The aim is to find the strain along [0001] under uniaxial stress at which the volume per atom of ZrHf5N6 (P-62m) reaches 12.02 Å³, within 0.01 Å³. This is determined from PBE calculations in the unnamed code. The available settings are limited to 0, +0.75, +1.5 and +2.25 %.

The search begins at 0 %, which gives 11.84 Å³. So far the result is too low. It is known that stretching a crystal usually gives it more volume. This points to +1.5 % as the next setting, and it gives 11.95 Å³. The last two runs define a straight line that meets the target at about +2.45 %. Running at the nearest available setting, +2.25 %, gives 12.01 Å³. The value falls inside the tolerance, which ends the search.